Among 11 crystals of space group P3m1 that contain selenium, one is sought whose formation energy equals −0.72 eV/atom within 0.02 eV/atom. The candidates are calculated one after the other with rev-vdW-DF2 in Quantum ESPRESSO.

The following table gives the mean atomic mass of all candidates, as known beforehand.

```
candidate,mean atomic mass (u)
PdTeSe,104
SnPbSe3,113
Ti2SeS3,45
NbMoTe2Se2,100
Pb2Te5SeC,127
Sn3Se5S,87
Ge3TeSeS,76
NbW3Te3Se5,119
Ti2W2TeSe7,95
PtMoTe3Se,125
PtTeSe,134
```

Earlier results for crystals of space group P3m1 that contain selenium show that those with a higher mean atomic mass mostly have a higher formation energy. This guides the choice of candidates. The first crystal calculated is PtMoTe3Se, with a result of −0.17 eV/atom. The result lies above the target. The next choice is therefore Ti2W2TeSe7, whose mean atomic mass of 95 u is lower. Its result is −0.73 eV/atom. The search is thus complete: this crystal meets the requirement within the tolerance.